# A screen of crystals that contain copper for a chosen formation energy

Which of 9 crystals that contain copper has a formation energy of −1.1402 eV/atom, within 0.0500 eV/atom? The formation energy is calculated for one candidate at a time with PBE in CP2K.

As a starting point, the table below gives the mean nearest-neighbour distance of each candidate, taken from earlier calculations.

```
candidate  structure  mean nearest-neighbour distance (Å)
CuPt            P3m1                                2.627
CuIr            R-3m                                2.646
GaInCu2O4       P2/m                                1.931
NbCu            R-3m                                2.765
CdCuF3          P2/m                                1.976
SrCuPt          Imma                                2.876
Al4CuIr         Cmmm                                2.546
CuSeS         Pmn2_1                                2.301
AlGaCu2S4      P-3m1                                2.235
```

The choice of the next candidate follows a tendency seen in earlier results for crystals that contain copper, where a larger mean nearest-neighbour distance mostly goes with a higher formation energy.

For AlGaCu2S4, the first candidate, the formation energy comes out as −0.5889 eV/atom. This is too high, so a crystal with a smaller mean nearest-neighbour distance comes next: GaInCu2O4, whose mean nearest-neighbour distance is 1.931 Å. It gives −1.1525 eV/atom. This value agrees with the target of −1.1402 eV/atom within the tolerance, so this crystal is the one looked for.